Using PBE+D3(BJ) in SIESTA 5.4.2, we calculate the electron affinity of 11 films that contain phosphorus one at a time until one reaches 4.25 eV, within 0.04 eV. Before these calculations, the crystal structures had been relaxed with PBEsol.

For each candidate, the table below lists the band gap obtained in earlier calculations.

\begin{tabular}{lrrr}
\hline
candidate & crystal structure & film & band gap (eV) \\
\hline
In2AsP(11-20) & R3m & 10.6 Å & 1.010 \\
In5Sb3P2(110) & – & 12 Å, P at the surface & 0.399 \\
Al4Ga2Sb3P3(11-20) & – & 9 Å, P at the surface & 0.674 \\
AlIn2P3(010) & Imm2 & 12.2 Å & 1.307 \\
AlP(10-10) & wurtzite & 10.0 Å & 1.827 \\
GaIn4AsP4(010) & Cm & 4.1 Å & 1.774 \\
Al5As2P3(100) & Imm2 & 5.9 Å & 0.254 \\
In6SbAs2P3(10-10) & P31m & 12.8 Å & 1.020 \\
Ga2InP3(11-20) & P3m1 & 5.9 Å & 0.489 \\
Al4AsP3(010) & Cm & 9.8 Å & 0.896 \\
Ga2AsP(11-20) & P3m1 & 7.8 Å & 1.621 \\
\hline
\end{tabular}

The choice of candidates is guided by earlier results for films that contain phosphorus, in which a larger band gap usually came with a smaller electron affinity. The search starts with In6SbAs2P3(10-10), whose electron affinity is found to be 3.80 eV. This is too low, so a crystal with a smaller band gap is chosen next: Ga2InP3(11-20), with a band gap of 0.489 eV. It gives 4.70 eV. Fitting a straight line to the last two results places the target at a band gap of about 0.754 eV. Among those left, Al4Ga2Sb3P3(11-20) with 0.674 eV comes closest, and the calculation returns 4.24 eV. The search thus ends with this crystal, which matches the target of 4.25 eV within the tolerance. In total it took three runs.